Which of these 15 crystals that contain phosphorus has a minimum optical phonon frequency of 399.7 cm⁻¹, within 8.0 cm⁻¹? I calculate the minimum optical phonon frequency one candidate at a time, with PET-OMat-S in UPET 0.3.1.

Known bulk moduli of the candidates, from earlier calculations:

| candidate | bulk modulus (GPa) |
|---|---|
| In2B2SbAs2P (Pmm2) | 72 |
| AgPN2 (I-42d) | 174 |
| CrGaP (P-62m) | 146 |
| Al5In3P8 (Cm) | 73 |
| TaAsP (C2/m) | 129 |
| In4SbP2N (Pmm2) | 56 |
| GaBP2 (P3m1) | 102 |
| Li5InP (P4/mmm) | 25 |
| B2PN (P-4m2) | 225 |
| BaSrPCl (P4/mmm) | 35 |
| CsCd4P3 (P4/mmm) | 27 |
| GaIn3Sb2AsP (Pm) | 46 |
| Cr2AsP (P-6m2) | 59 |
| B2PN (Pmc2_1) | 223 |
| Si3P4 (P31c) | 63 |

Among crystals that contain phosphorus, a higher bulk modulus has mostly gone with a higher minimum optical phonon frequency in earlier results. This guides my choice.

1. I begin with TaAsP and get a minimum optical phonon frequency of 117.2 cm⁻¹.
2. That is below the target. Next is B2PN (P-4m2), with a higher bulk modulus of 225 GPa. Result: 399.2 cm⁻¹.

That is the crystal sought. I needed two runs to find it.